This section determines the share of Se replaced by Te that brings the lattice parameter a of LiGaSe2 (P-4m2) to 3.9310 Å within 0.0200 Å. The calculations use PBEsol in SIESTA. Our calculations admit no settings other than 0, 25, 75 and 100 %.

At 100 %, the starting point, the calculation yields 4.2706 Å.

An extreme setting starts the search, and its result exceeds the target. This leaves candidates on one side only. Among them, 25 % comes next and gives 4.0127 Å.

A straight line through the last two runs reaches the target at about 1 %. The nearest available setting is 0 %, and it gives 3.9256 Å.

This meets the target 3.9310 Å within the tolerance and ends the search after three runs.